We search 10 point defects in crystals that contain gallium for a maximum gap near the Fermi level of 0.731 eV within 0.030 eV, running LDA in GPAW 26.7.0 on one candidate after another. For each candidate, the distance to the site's neighbours is known from earlier calculations and appears in the following table.

<table>
<tr><th>candidate</th><th>crystal structure</th><th>defect</th><th>mean distance to neighbours (Å)</th></tr>
<tr><td>GaAlAs2</td><td>P3m1</td><td>Be-doped, cell of 48 atoms</td><td>2.267</td></tr>
<tr><td>Ga2AsP</td><td>P-4m2</td><td>25% Si, +1% biaxial strain in the (001) plane</td><td>2.304</td></tr>
<tr><td>AlGa5As5P</td><td>P3m1</td><td>6.67% Te</td><td>2.663</td></tr>
<tr><td>Ga4Se3S</td><td>P3m1</td><td>6.25% Si</td><td>2.371</td></tr>
<tr><td>AlGa2AsP2</td><td>P3m1</td><td>S-doped, cell of 24 atoms</td><td>2.438</td></tr>
<tr><td>Ga5BP6</td><td>P3m1</td><td>S-doped, cell of 36 atoms</td><td>2.392</td></tr>
<tr><td>GaN</td><td>zinc blende</td><td>C-doped, cell of 32 atoms</td><td>1.962</td></tr>
<tr><td>GaP</td><td>R3m</td><td>Sn-doped, +1.6% biaxial strain in the (111) plane, cell of 32 atoms</td><td>2.525</td></tr>
<tr><td>GaAlP2</td><td>Cm</td><td>25% Zn</td><td>2.316</td></tr>
<tr><td>Al2Ga2As3P</td><td>Pm</td><td>16.7% Si</td><td>2.404</td></tr>
</table>

For point defects in crystals that contain gallium, earlier results link a larger distance to the site's neighbours to a smaller maximum gap near the Fermi level in most cases, and the search follows this trend.

First, S-doped AlGa2AsP2 yields 0.887 eV. Too high. The next choice is Sn-doped GaP, with a larger distance to the site's neighbours of 2.525 Å, and it returns 0.748 eV. That result matches the target within the tolerance, and this crystal is the one the search looks for.